We searched among 12 crystals that contain nickel for one with a Fermi velocity of 5.799 ×10⁵ m/s, within 0.100 ×10⁵ m/s, calculating the Fermi velocity with PW91 in VASP for one candidate at a time. All calculations were performed on structures that had previously been relaxed with PBE. The known values of the mean atomic mass for the candidates are collected in the following table.

| candidate | structure | mean atomic mass (u) |
|---|---|---|
| MgZnFeNi | Pmm2 | 51 |
| AlNi | Pmmn | 43 |
| NiSi | Pmmn | 43 |
| ZnCdFeNi | Pmm2 | 73 |
| Fe2CoNi | P2/m | 57 |
| TaNiWMo | F-43m | 130 |
| CoNiAs2 | P-3m1 | 67 |
| TaAl2Ni | I-4m2 | 73 |
| FeNi | R-3m | 57 |
| AlNi | CsCl type | 43 |
| TiNiWMo | F-43m | 97 |
| ZnFeNiAg | Pmm2 | 72 |

For crystals that contain nickel, a higher mean atomic mass has mostly been found alongside a lower Fermi velocity in earlier results, which informed the order in which candidates were examined.

1. For the first candidate, FeNi, we obtain a Fermi velocity of 3.399 ×10⁵ m/s.
2. This is below the target, so we turned to a crystal with a lower mean atomic mass, namely NiSi (43 u), which gives 5.746 ×10⁵ m/s.

This candidate is accordingly the crystal in question, which brought the search to an end.